I looked for the biaxial strain in the (001) plane that brings the mean nearest-neighbour distance of ZnTe (zinc blende) to 2.638 Å, within 0.002 Å, using PBEsol in Quantum ESPRESSO and trying one setting after another. I should add that I can only run the calculations at -1.5, 0, +1.5 and +3 % and at nothing in between.

I started at 0 % and got 2.626 Å. The value so far was too low, and since stretching a crystal usually moves its atoms apart, the next setting had to lie on the side that corrects this. I chose +3 %, which gave 2.649 Å. Drawing a straight line through the last two results puts the target at roughly +1.6 %. The closest setting I could use was +1.5 %, and there the result was 2.637 Å. Since this lies within the tolerance, the search was complete after three runs.

Here are all the runs I just described, in the order I made them:

```
strain (%)  mean nearest-neighbour distance (Å)
0                                         2.626
3                                         2.649
1.5                                       2.637
```